# Search among crystals that contain molybdenum for a wanted density of states near the Fermi level

Among 10 crystals that contain molybdenum, one with a density of states near the Fermi level of 0.35 states/eV per atom to within 0.02 states/eV per atom was sought. Candidates were calculated one at a time with PBEsol in Quantum ESPRESSO 7.5. Each candidate's volume per atom has been obtained in earlier calculations. The values are summarised in the following table.

<table>
<tr><th>candidate</th><th>volume per atom (Å³)</th></tr>
<tr><td>Mo2BC (I-4m2)</td><td>9.86</td></tr>
<tr><td>Ti2VMoN2 (Imm2)</td><td>11.67</td></tr>
<tr><td>MoSi2 (fluorite)</td><td>16.23</td></tr>
<tr><td>ReMo2 (Fmmm)</td><td>15.05</td></tr>
<tr><td>V3W2MoSi3 (I4mm)</td><td>13.64</td></tr>
<tr><td>PtMo3 (Pm-3n)</td><td>15.18</td></tr>
<tr><td>TaNbMo2 (Cmm2)</td><td>16.32</td></tr>
<tr><td>Hf2MoN3 (P-3m1)</td><td>10.87</td></tr>
<tr><td>ZrMoN2 (P3m1)</td><td>10.88</td></tr>
<tr><td>Ti2Mo2CN3 (Imm2)</td><td>9.78</td></tr>
</table>

Earlier results for crystals that contain molybdenum show that those with a larger volume per atom mostly have a higher density of states near the Fermi level. This trend guided the choice of candidates. Calculation starts with Hf2MoN3, which gives 0.44 states/eV per atom. Too high. A crystal with a smaller volume per atom is chosen, Ti2Mo2CN3 (9.78 Å³), and gives 0.36 states/eV per atom. Because this result lies within the tolerance, this crystal is the one sought, identified after two runs.